The mean nearest-neighbour distance is to be calculated with SevenNet-0 in SevenNet, one crystal at a time, until one of 13 crystals of space group Cmc2_1 is found with a value of 1.67 Å, within 0.03 Å.

Known values of the mean atomic mass for the candidates are as follows.

| candidate | mean atomic mass (u) |
|---|---|
| TiSiO4 | 23.32 |
| LaSbO4 | 54.11 |
| BaCaSnO4 | 51.44 |
| ZnCd2Te3 | 112.17 |
| ScTaO4 | 48.32 |
| SrMgCl4 | 42.29 |
| Co3Ir | 92.25 |
| LaTaO4 | 63.98 |
| SrMgF4 | 31.32 |
| TaAlO4 | 45.32 |
| Zn2CdO3 | 48.53 |
| TaGaO4 | 52.44 |
| Ge2N2O | 37.85 |

Earlier results for crystals of space group Cmc2_1 show that those with a higher mean atomic mass mostly have a larger mean nearest-neighbour distance. This guides the choice of the next candidate.

TaAlO4 is calculated first, and its mean nearest-neighbour distance is 1.85 Å. Since the value is too high, the next crystal should have a lower mean atomic mass. The choice is SrMgF4, at 31.32 u, and it yields 2.08 Å. This runs against the rule of thumb: the result for SrMgF4 lies further from the target. The mean atomic mass is therefore not the only thing that matters, and the search proceeds. Since the value is too high, the next crystal should have a lower mean atomic mass. The choice is TiSiO4, at 23.32 u, and it yields 1.66 Å. This value satisfies the tolerance, and the search among the crystals stops with this one.